This search looks for the biaxial strain in the (010) plane at which the in-plane stress of TaNbP2 (Imm2) equals 7.470 GPa, with a tolerance of 0.700 GPa. The calculations are done with PBE in Quantum ESPRESSO 7.5. Results can be obtained at -2.4, -1.2, +1.2 and +2.4 %, but not at intermediate settings.

Starting at -2.4 %, the calculation returns -7.888 GPa. It is established that more stretching needs more tensile stress. With the value so far too low, the search continues at -1.2 %. The result is -3.884 GPa. The last two runs, joined by a straight line, meet the target near +2.2 %. Of the available settings, +2.4 % is closest. It gives 7.024 GPa. The search ends here, after three runs. The result is within the tolerance.

The runs described above are listed below in the order in which they were made.

```
strain (%)  in-plane stress (GPa)
-2.4                       -7.888
-1.2                       -3.884
2.4                         7.024
```